The 15 candidates are films with (010) faces, and the aim is a net spin moment per atom of 0.916 μB within 0.070 μB. Calculations use PBEsol in VASP 6.6.1, one candidate per run.

The candidates and their density of states near the Fermi level, taken from earlier calculations:

```
candidate         crystal structure                     film  DOS within 0.2 eV of the Fermi level (states/eV per atom)
FeCoNi(010)                    Imm2                    5.3 Å                                                       1.26
MnFe2Co3(010)                     –  12 Å, Mn at the surface                                                       0.99
TiTaO4(010)                    Cmmm                    6.7 Å                                                       0.38
V3Mo3Se2O10(010)                  –  10 Å, Se at the surface                                                       0.78
Co3B2C(010)                       –   11 Å, C at the surface                                                       0.64
Co2CuAg(010)                     Cm                    3.9 Å                                                       1.07
InCoAuBi(010)                Pmn2_1                   21.3 Å                                                       0.69
Co5Ir(010)                     Cmmm                    5.3 Å                                                       1.90
MnW(010)                       Cmmm                    8.6 Å                                                       1.00
Co4SiGe(010)                 P2_1/m                    5.6 Å                                                       1.20
CoCu5Pt(010)                     Cm                    6.5 Å                                                       0.75
FeNiPd(010)                    Imm2                    8.8 Å                                                       1.07
TaCrN2(010)                      Cm                    6.2 Å                                                       0.57
VGeSn(010)                     Fdd2                    4.5 Å                                                       0.79
CrPbO4(010)                    Cmmm                   13.4 Å                                                       0.42
```

Previous results for films with (010) faces indicate that a higher density of states near the Fermi level mostly comes with a larger net spin moment per atom. Candidates were chosen with this in mind.

1. A first calculation, for CoCu5Pt(010), gives 0.244 μB.
2. Too low. Next comes Co2CuAg(010), whose density of states near the Fermi level is higher (1.07 states/eV per atom). Result: 0.902 μB.

With this, a crystal matching the target of 0.916 μB is identified. The search ends here.